At which biaxial strain in the (0001) plane does the in-plane stress of SnS2 (CdI2 type) come to -1.528 GPa, to within 0.200 GPa? Calculations with LDA in CP2K are used to find out. Permitted settings for the runs: -1, -0.5, +0.5 and +1 %.

A first calculation at +0.5 % yields 0.727 GPa. So far the value is too high. It is known that more stretching needs more tensile stress. The next setting is therefore -0.5 %, which gives -0.822 GPa. The linear estimate is -0.96 %. The next run is therefore at -1 %, and it gives -1.655 GPa. This is within the tolerance, and the search ends.